We seek the strain along [0001] under uniaxial stress at which NiBi (NiAs type) has a volume per atom of 18.816 Å³ (tolerance 0.010 Å³). The volume per atom is calculated with PBEsol, using the unnamed plane-wave code. The available settings are -2, -1, 0, +1 and +2 %. Runs cannot be performed anywhere else.

Starting at 0 %, the calculation gives 18.869 Å³.

So far the result is too high, and stretching a crystal usually gives it more volume. This points to -2 %, where we obtain 18.761 Å³.

A linear estimate from the last two runs puts the target near -1.0 %. We take the closest setting, -1 %, and obtain 18.817 Å³.

This falls within the tolerance, which ends the search.